Here the share of Sn replaced by Ge is varied until the density of MgSn5O6 (Pmm2) comes to 5.181 g/cm³, allowing 0.060 g/cm³ either way. Each run is an r2SCAN+rVV10 calculation in the unnamed code. The set of settings is fixed at 0, 20, 60, 80 and 100 %, and runs outside that set are not possible.

At 80 % the result is 4.929 g/cm³. This is too low. One run does not show which direction to move in, so the second run is at 100 %, giving 4.651 g/cm³. A linear estimate based on the last two runs suggests 62 %. The closest setting is 60 %, and the calculation there gives 5.204 g/cm³. That is within tolerance of the target, so the search stops here.

To keep track, this table collects each run mentioned above in chronological order.

```
share replaced (%)	density (g/cm³)
80	4.929
100	4.651
60	5.204
```